# A crystal with the wanted Debye temperature, picked from crystals that contain nitrogen

Looking for a Debye temperature of 579 K within 20 K among 12 crystals that contain nitrogen, calculating one candidate at a time with PBEsol in the unnamed code. The mean atomic mass of each candidate is already known:

\begin{tabular}{lrr}
\hline
candidate & structure & mean atomic mass (u) \\
\hline
Ti2CrN3 & C2/m & 31.63 \\
HfGeN2 & R3m & 69.78 \\
TiMoN & Imma & 52.61 \\
YAl2N3 & P2\_1/m & 30.82 \\
Sc5AlN6 & P-3m1 & 27.98 \\
Ti2MoN3 & I4/mmm & 38.95 \\
ZnCdC2N4 & P-3m1 & 32.23 \\
HfNbV2N4 & P-6m2 & 53.66 \\
Ta2VN3 & P-62m & 75.81 \\
TaVN & P4/nmm & 81.97 \\
Y3TiN4 & Cmmm & 46.33 \\
CrN & rock salt & 33.00 \\
\hline
\end{tabular}

For crystals that contain nitrogen, past results show mean atomic mass and Debye temperature mostly moving in opposite directions: a higher mean atomic mass, a lower Debye temperature. That steers the search.

The first run is YAl2N3, giving 721 K.

Too high, so we chose TiMoN, with a higher mean atomic mass of 52.61 u. It gives 569 K.

This is the crystal we were looking for, found after two runs.